The task: among 14 crystals that contain antimony, find one with a minimum direct gap of 1.354 eV, within 0.080 eV. Each candidate takes a G0W0@PBE calculation in VASP 6.6.1, run one after another. The structures themselves were relaxed with PBEsol, not with the method used for the values.

We already have the mean atomic mass for all of them, as listed below.

| candidate | structure | mean atomic mass (u) |
|---|---|---|
| Al3GaSb3As | Cm | 74 |
| Mg3Sb2 | P-3m1 | 63 |
| K2NbSbO6 | P4/mmm | 39 |
| Al4SbAs2P | P-42m | 51 |
| Ga3SbAsP | Imm2 | 73 |
| Al3SbAs2 | I-4m2 | 59 |
| CsSbF6 | R-3 | 46 |
| Al3SbAs2 | Imm2 | 59 |
| NaSbTeSe | P3m1 | 88 |
| Al4SbAs2P | Pmm2 | 51 |
| Al2Ga2SbAs3 | Fmm2 | 67 |
| NaSbTe2 | P3m1 | 100 |
| AlGa2Sb2P | I-4m2 | 73 |
| Al4SbAs2P | I-4 | 51 |

Earlier results show a rule for crystals that contain antimony: if the mean atomic mass is higher, the minimum direct gap is mostly smaller. The choice follows this rule. We start with AlGa2Sb2P. Its minimum direct gap comes out as 1.251 eV. That is too low, so the next crystal should have a lower mean atomic mass: Al2Ga2SbAs3, with 67 u. It gives 1.358 eV. That matches 1.354 eV closely enough, and we have found our crystal.